Searching crystals of three elements for a target formation energy

We searched 8 crystals of three elements for one with a formation energy of -1.2680 eV/atom, within 0.0700 eV/atom. Each candidate was calculated in turn with SevenNet-0 in SevenNet. For each candidate, the mean nearest-neighbour distance is known from earlier calculations, as shown in the following table.

| candidate | structure | mean nearest-neighbour distance (Å) |
|---|---|---|
| Sr2RuO4 | I4/mmm | 2.14 |
| NbCuO3 | R3c | 1.97 |
| ZrWC2 | P-6m2 | 2.25 |
| LiAgO | R3m | 2.11 |
| Si8Ge5C | R3m | 2.31 |
| Zn4Cd3O7 | Imm2 | 2.05 |
| Al2NiRh | P4/mmm | 2.56 |
| MnPtSb | half-Heusler | 2.70 |

Earlier results for crystals of three elements show that those with a larger mean nearest-neighbour distance mostly have a higher formation energy. We used this to guide the choice.

We began with LiAgO, which gives -0.8390 eV/atom.

The result exceeds the target. NbCuO3, with its smaller mean nearest-neighbour distance of 1.97 Å, gives -1.8377 eV/atom.

A straight line through the last two results points to a mean nearest-neighbour distance near 2.05 Å. The nearest candidate left is Zn4Cd3O7 (2.05 Å), and it gives -1.2639 eV/atom.

It is therefore the crystal we were looking for. The search took three runs.